**Searching crystals of space group R-3m for a target elastic constant C44**

Which of 11 crystals of space group R-3m has an elastic constant C44 of 79.0 GPa, within 6.0 GPa? The elastic constant C44 is calculated with PET-MAD-S 1.6 in UPET for one candidate at a time. Earlier calculations give the mean nearest-neighbour distance of each candidate, as listed below.

```json
[
  {"candidate": "Zn2Cu3", "mean nearest-neighbour distance (Å)": 2.55},
  {"candidate": "Zn2Ag3", "mean nearest-neighbour distance (Å)": 2.75},
  {"candidate": "Pb2IN", "mean nearest-neighbour distance (Å)": 2.83},
  {"candidate": "Y2In5N7", "mean nearest-neighbour distance (Å)": 2.35},
  {"candidate": "Al2Ga5N7", "mean nearest-neighbour distance (Å)": 2.08},
  {"candidate": "Sc3In2N5", "mean nearest-neighbour distance (Å)": 2.26},
  {"candidate": "SiC", "mean nearest-neighbour distance (Å)": 1.75},
  {"candidate": "Zn2Au3", "mean nearest-neighbour distance (Å)": 2.72},
  {"candidate": "Zr5C2N3", "mean nearest-neighbour distance (Å)": 2.31},
  {"candidate": "Cd2AsI", "mean nearest-neighbour distance (Å)": 2.89},
  {"candidate": "Ta4MoC5", "mean nearest-neighbour distance (Å)": 2.21}
]
```

Since earlier results for crystals of space group R-3m mostly pair a larger mean nearest-neighbour distance with a lower elastic constant C44, the candidates are chosen accordingly.

Ta4MoC5 is taken first, with a result of 209.7 GPa. The value exceeds the target, so the search moves to a larger mean nearest-neighbour distance, taking Cd2AsI (2.89 Å). Its result is 11.7 GPa. The last two results, joined by a straight line, point to a mean nearest-neighbour distance of about 2.66 Å. The next candidate is Zn2Au3, whose mean nearest-neighbour distance of 2.72 Å comes closest, and it gives 17.7 GPa. The result is too low. The next candidate therefore has a smaller mean nearest-neighbour distance: Y2In5N7, at 2.35 Å, which gives 83.0 GPa. It is thus the crystal that was looked for.